Among 8 crystals with the fcc structure, a crystal with a Young's modulus of 295 GPa, within 20 GPa, is sought. Each Young's modulus comes from a revTPSS calculation in VASP 6.6.1, done one candidate after another. Each candidate's mean nearest-neighbour distance, known from earlier calculations, is given in the following table.

```
candidate,mean nearest-neighbour distance (Å)
Ir,2.710
Rh,2.684
Ni,2.447
Au,2.889
La,3.657
Cu,2.511
Y,3.553
Ti,2.882
```

The choice is guided by earlier results for crystals with the fcc structure: those with a larger mean nearest-neighbour distance mostly have a lower Young's modulus.

1. First, Au is calculated, giving 85 GPa.
2. Since the result is too low, Ni is chosen for its smaller mean nearest-neighbour distance (2.447 Å). It gives 297 GPa.

The search is complete, since this crystal's result is within the tolerance.